### A target shortest interatomic distance among crystals of four elements

Which of 9 crystals of four elements reaches a shortest interatomic distance of 2.353 Å, within 0.020 Å? PBEsol calculations in the unnamed code test one candidate at a time.

The mean atomic mass of each candidate is already known:

\begin{tabular}{lr}
\hline
candidate & mean atomic mass (u) \\
\hline
LaAgSO (P4/nmm) & 73.7 \\
LuNi2B2C (I4/mmm) & 54.3 \\
Rb2LiTlBr6 (Fm-3m) & 86.2 \\
YZnPO (R-3m) & 50.3 \\
Tl2HgSiSe4 (I-42m) & 119.2 \\
BaAg2GeS4 (I-42m) & 69.2 \\
CsLiWO4 (I-4) & 55.4 \\
InGaZnO4 (R3m) & 44.8 \\
BaCuSF (P4/nmm) & 63.0 \\
\hline
\end{tabular}

Earlier results for crystals of four elements show that a higher mean atomic mass mostly goes with a larger shortest interatomic distance, which guides the choice.

1. First candidate: InGaZnO4, with a shortest interatomic distance of 1.914 Å.
2. The result is too low. Next comes LaAgSO, whose mean atomic mass is higher (73.7 u). It gives 2.359 Å.

This crystal is the one the search was looking for.